**Screening films that contain oxygen by electron affinity**

Among 9 films that contain oxygen, the aim was an electron affinity of 4.416 eV to within 0.100 eV. Each candidate was calculated in turn with r2SCAN+rVV10 in VASP. Before these calculations, the crystal structures were relaxed with r2SCAN.

The band gap of each candidate was known from earlier calculations:

\begin{tabular}{lrrr}
\hline
candidate & crystal structure & film & band gap (eV) \\
\hline
Ga2O3(0001) & R-3c & 6.7 Å & 3.65 \\
LiHC2O2(010) & P-1 & 4.7 Å & 3.24 \\
MgHf2O5(001) & Cmcm & 5.2 Å & 3.78 \\
SiO2(100) & I4\_1/amd & 5.3 Å & 4.82 \\
CsClO3(11-20) & R3m & 6.3 Å & 6.00 \\
TiGeO4(010) & Cmmm & 9.6 Å & 1.13 \\
NaReO4(001) & I4\_1/a & 11.5 Å & 3.81 \\
Sc2HfGeO7(010) & Cm & 8.8 Å & 4.45 \\
NaCNO(11-20) & R3m & 5.2 Å & 4.99 \\
\hline
\end{tabular}

We relied on a trend seen earlier for films that contain oxygen, where those with a larger band gap mostly had a smaller electron affinity.

1. The electron affinity of SiO2(100), the first candidate, was 2.308 eV.
2. To bring the value up, we picked LiHC2O2(010), with a smaller band gap of 3.24 eV, and obtained 3.249 eV.
3. A straight line through the last two results put the target at a band gap of about 1.28 eV. Of those left, TiGeO4(010) came nearest, at 1.13 eV, and gave 6.669 eV.

The search ended without a match. Going by the results so far and the rule that guided the search, the wanted crystal should have had a band gap between 1.13 eV and 3.24 eV, but none of the untried candidates fell in that range. The closest result was that of LiHC2O2(010), at 3.249 eV.